We search 10 crystals of space group P4/mmm that contain platinum for a volume per atom of 14.720 Å³, within 0.200 Å³, calculating one candidate at a time with MACE-MPA-0 in MACE.

The mean atomic mass is known for each crystal, and we list it below:

```
candidate,mean atomic mass (u)
Au6PdPt,185.4
CuPt3,162.2
PtRh,149.0
MnFeNiPt,91.1
Mg2AgPt,87.9
MnFe2Pt9,160.2
Co2PtRuSi8,53.2
Al4Ni3Pt,59.9
Fe2Co2NiPt,80.6
Pt5SiSb,160.7
```

If we look at earlier results for crystals of space group P4/mmm that contain platinum, a higher mean atomic mass mostly comes with a larger volume per atom. We choose the next candidate with that in mind. We begin with Au6PdPt and get 17.377 Å³. The result is above the target, so we go for a lower mean atomic mass. With MnFeNiPt, at 91.1 u, we get 13.247 Å³. The result is below the target, so we go for a higher mean atomic mass. With PtRh, at 149.0 u, we get 14.851 Å³. That matches what we want, so this crystal is our answer.